My goal was to find, among 11 crystals that contain nitrogen, one whose formation energy comes to −0.33 eV/atom within 0.06 eV/atom. I ran rev-vdW-DF2 calculations in Quantum ESPRESSO for one candidate at a time. I already had the volume per atom of every candidate from previous calculations, listed below.

| candidate | volume per atom (Å³) |
|---|---|
| AlB3PN3 (P-6m2) | 13.2 |
| Al3B3PN5 (Amm2) | 12.4 |
| In2B2PN3 (Pmm2) | 15.4 |
| Al2PN (P-3m1) | 11.9 |
| ScBN2 (P-62m) | 10.7 |
| Ga2PN (P-3m1) | 13.4 |
| Ge2NCl (Pmn2_1) | 17.8 |
| CuBiNCl (R3m) | 17.7 |
| AlB3P2N2 (P-6m2) | 13.5 |
| AlB3N4 (Pm) | 7.6 |
| Ga2B2PN3 (Pmm2) | 13.6 |

From what we already know about crystals that contain nitrogen, a higher formation energy usually comes with a larger volume per atom. That guided the next pick.

For CuBiNCl, my first calculation, I got 0.13 eV/atom. Too high. Next I took In2B2PN3, whose volume per atom is smaller (15.4 Å³), and got 0.63 eV/atom. With In2B2PN3 I ended up further from the target, which the rule of thumb didn't predict. Other factors besides volume per atom must matter. I kept going. Since the value exceeded the target, Al2PN, with its smaller volume per atom of 11.9 Å³, was taken next, giving −0.37 eV/atom. So this is the crystal I was looking for, and I stopped after three runs.